Which pressure puts the band gap of CO2 (Pa-3) at 8.79 eV, allowing 0.03 eV either way? Runs with HSE06+D3 in VASP 6.6.1 provide the answer. Runs were possible at a fixed set of values, namely 0, 1.5, 3 and 6 GPa.

At 6 GPa, the first calculation yields 9.08 eV. The first run sat at one end of the range of settings, and its result came out too high. That leaves settings on one side only. The next run, at 1.5 GPa, gives 8.73 eV.

The target is caught between 1.5 GPa and 6 GPa. So we run at 3 GPa, inside that range. It yields 8.86 eV. The two neighbouring settings 1.5 GPa and 3 GPa enclose the target of 8.79 eV. Yet neither result lands within the tolerance. There is no setting in between to try. The best available is 1.5 GPa, at 8.73 eV. A linear estimate places the target near 2.2 GPa.